The aim is to find the biaxial strain in the (001) plane at which the density of CaCl2 (fluorite) equals 2.45 g/cm³ to within 0.01 g/cm³. Calculations were performed with PBEsol in Quantum ESPRESSO 7.5. Within this data set, the setting takes the values 0, +1, +2 and +3 % only.

The search starts at +3 %, with a result of 2.41 g/cm³.
It is known that stretching a crystal usually lowers its density. As the value so far is too low, the next run used +2 % and yielded 2.45 g/cm³.
This value lies within the tolerance of the target, and the search stops here.